# Screening crystals with the cubic perovskite structure for a given effective electron mass

Which of 10 crystals with the cubic perovskite structure has an effective electron mass of 0.50 mₑ, within 0.01 mₑ? We answer this by calculating the effective electron mass of one candidate after another with SCAN in VASP 6.6.1.

For each candidate, the band gap from earlier calculations is given below.

| candidate | band gap (eV) |
|---|---|
| CsCaBr3 | 5.2 |
| BaZrO3 | 3.7 |
| CsPbBr3 | 1.9 |
| PbZrO3 | 2.7 |
| CsGeBr3 | 0.6 |
| MgTiO3 | 2.3 |
| CsPbCl3 | 2.3 |
| TiGeO3 | 2.3 |
| ZrSnO3 | 2.1 |
| CsCdBr3 | 1.3 |

Earlier results for crystals with the cubic perovskite structure show that those with a larger band gap mostly have a larger effective electron mass. This guides the choice of candidates.

The first candidate is MgTiO3, with a calculated effective electron mass of 0.34 mₑ. Being below the target, the result calls for a larger band gap. The next candidate, BaZrO3 at 3.7 eV, gives 0.50 mₑ. With a result matching 0.50 mₑ, this crystal is the one sought, identified after two runs.